Screening crystals that contain gallium for a chosen volume per atom

Which of 9 crystals that contain gallium has a volume per atom of 20.3 Å³, within 0.8 Å³? To answer this, the volume per atom was calculated one candidate at a time using PET-OMAD-S in UPET. The mean atomic mass of every candidate is already known and is listed in the table below.

\begin{tabular}{lr}
\hline
candidate & mean atomic mass (u) \\
\hline
GaAlN2 (F-43m) & 31.18 \\
HfGa2 (I4\_1/amd) & 105.98 \\
GaInBN3 (P3m1) & 39.56 \\
AlGaInSb3 (P3m1) & 96.13 \\
MgGa2SiAs4 (Aem2) & 61.44 \\
YGaN2 (P-4m2) & 46.66 \\
Ga2AsP (Pmn2\_1) & 61.34 \\
MgGaTe2I (P2/m) & 95.23 \\
GaRu2P (P2\_1) & 75.71 \\
\hline
\end{tabular}

Previous results for crystals that contain gallium reveal a tendency for a higher mean atomic mass to accompany a larger volume per atom, and the candidates were chosen with this in mind.

The search begins with YGaN2, for which the calculation gives 14.4 Å³.

As this is too low, a crystal with a higher mean atomic mass was needed, so MgGa2SiAs4 (mean atomic mass of 61.44 u) came next and gave 23.1 Å³.

From a linear estimate based on the last two results, the target lies at a mean atomic mass of about 56.68 u. I therefore chose Ga2AsP, the nearest remaining candidate with 61.34 u, which gives 21.3 Å³.

After three runs, the search ends without a match. Judging from the results so far and the rule that guided the search, the crystal we are looking for should have a mean atomic mass between 46.66 u and 61.34 u, yet none of the candidates still untried falls in that range. The closest result came from Ga2AsP, with 21.3 Å³.